The aim is to find the biaxial strain in the (010) plane at which the volume per atom of Mg3Zn5Se7S (Pm) reaches 23.5 Å³, within 0.1 Å³. This is determined from PET-OMat-S calculations in UPET. Only the following settings can be computed: -3, -1.5, 0, +1.5 and +3 %.

A first run at +1.5 % yields 24.8 Å³.
The next run uses -1.5 % and gives 23.9 Å³. It was chosen because the value so far is too high and stretching a crystal usually gives it more volume.
The linear estimate from the last two runs is about -2.8 %. The closest setting that can be run is -3 %, and it gives 23.5 Å³.
This meets the target within the tolerance. The search ends after three runs.